The change in volume per atom of CaC2 (I4/mmm) depends on the pressure. Runs with PBEsol+D3(BJ) in Quantum ESPRESSO are used to find where it comes to −6.2 %, within 0.4 %. Runs can only be done at 2, 4, 6 and 8 GPa. Nothing in between is available.

Starting at 2 GPa, the calculation returns −2.9 %. With the first run at an extreme setting giving too high a value, there was only one way to go, and 4 GPa was run next, giving −5.4 %. The last step went the right way but not far enough, so the next run is at 8 GPa. It gives −9.6 %. The runs at 4 GPa and 8 GPa fall on either side of the target. A run at 6 GPa, between the two, yields −7.6 %. Neither 4 GPa nor 6 GPa, adjacent among the available settings, gives a result within the tolerance, although their results enclose −6.2 %. The closer of the two is 4 GPa with −5.4 %. A linear estimate places the crossing at about 4.7 GPa.

The table lists all runs described above, in the order in which they were made.

| pressure (GPa) | change in volume (%) |
|---|---|
| 2 | −2.9 |
| 4 | −5.4 |
| 8 | −9.6 |
| 6 | −7.6 |